Finding a crystal with a given band gap among crystals that contain lead

This section searches 13 crystals that contain lead for one with a band gap of 0.32 eV, to within 0.07 eV. Candidates are calculated one at a time with revTPSS in VASP.

The following table collects the formation energy of every candidate, taken from earlier calculations.

| candidate | structure | formation energy (eV/atom) |
|---|---|---|
| SnPbTeS | P4/mmm | −0.326 |
| GeSn3Pb4 | P2 | 0.266 |
| Sr2PbO4 | I4/mmm | −2.042 |
| BaTi2PbO6 | Amm2 | −2.758 |
| CaSn2Pb | P4/mmm | −0.461 |
| CdPbTeSe | R3m | −0.416 |
| HfPbO3 | P4mm | −2.602 |
| Pb2SeS | P4/mmm | −0.541 |
| Ge5Pb | I-4m2 | 0.160 |
| Ca3PbO | Pm-3m | −1.598 |
| SnPb4Te5 | I4/mmm | −0.377 |
| BaSn2PbO6 | Amm2 | −1.864 |
| Pb4Se3S | P4/mmm | −0.568 |

Earlier results for crystals that contain lead indicate that a higher formation energy mostly goes together with a smaller band gap. The choice of candidates was based on this.

Starting with BaTi2PbO6, the calculated band gap is 1.71 eV. Since the result lies above the target, the next candidate should have a higher formation energy. This is Pb2SeS, with −0.541 eV/atom, and its calculation gives 0.27 eV. With this result the search is complete: this crystal is the one that was looked for, and it took two runs to find it.